The task was to set the pressure so that ZrHfSe2O2 (Pmm2) had a lattice parameter c of 7.5609 Å, within 0.0100 Å. Calculations with PBEsol in VASP answered it. Runs were possible only at 0, 2.5, 5 and 10 GPa.

At 5 GPa, the first run gave 7.4197 Å. We had a value that was too low. The physics was clear: pressure usually shortens the lattice parameters. So 0 GPa came next. Its result was 7.5638 Å. That fell within the tolerance. No further run was needed.